The question is which pressure gives Pt3Sn (Cu3Au type) a volume per atom of 15.54 Å³, allowing a deviation of 0.04 Å³. I answer it with VASP, at the PBEsol level. Calculations can be done at 0, 3, 6, 9 and 12 GPa and at no other settings.

At 0 GPa the result is 16.08 Å³.

Because pressure lowers the volume per atom, a value that is too high tells me which side to search. I choose 3 GPa and obtain 15.88 Å³.

On a straight line through the last two runs the target lies at about 8.1 GPa, so I go to 9 GPa, the nearest setting on offer. It gives 15.52 Å³.

This meets the target of 15.54 Å³ within the tolerance, so no further run is needed.